Goal: the biaxial strain in the (100) plane that brings the mean nearest-neighbour distance of Na4SnO3 (Cc) to 2.169 Å, within 0.001 Å. Each run is a calculation with PBEsol in VASP. The setup allows runs at -2.4, -1.6, -0.8 and 0 %, with no settings in between or beyond these.

The run at -2.4 % comes out at 2.161 Å. The value so far is too low. Since stretching a crystal usually moves its atoms apart, the next run moves to -1.6 %, which gives 2.165 Å.

A linear estimate from the last two points puts the target near -0.80 %. I run at -0.8 %, the closest setting, and get 2.169 Å. That is close enough to the target of 2.169 Å, and the search stops after three runs.